Looking for a target elastic constant C12 among crystals that contain indium

Take 9 crystals that contain indium. We're looking for an elastic constant C12 of 60.7 GPa, to within 2.0 GPa. We compute one candidate at a time, with vdW-DF-cx in SIESTA 5.4.2.

The table below shows the formation energy for each candidate. We have these from earlier calculations.

| candidate | structure | formation energy (eV/atom) |
|---|---|---|
| In2Pb | antifluorite | 0.1686 |
| GaInTe2 | P-6m2 | −0.2985 |
| Sc2GaInS6 | R3 | −1.4790 |
| Li2InNi | F-43m | −0.1450 |
| Sc2AlInN4 | P4/mmm | −1.4784 |
| Li2InPd | F-43m | −0.4434 |
| Sc2GaInSe6 | R3 | −1.1126 |
| Li2InPt | F-43m | −0.5112 |
| InB3N4 | P-43m | −0.5602 |

In crystals that contain indium, earlier results link the two the other way round. A higher formation energy mostly means a lower elastic constant C12. We let that steer the choice.

We start with Li2InPt. Its elastic constant C12 comes out at 72.8 GPa. That's above the target. We go for a higher formation energy: GaInTe2, with −0.2985 eV/atom. Result: 23.1 GPa. Linear estimate: a formation energy of about −0.4594 eV/atom. Closest remaining: Li2InPd, at −0.4434 eV/atom. Value: 59.4 GPa. So this is the crystal we were looking for.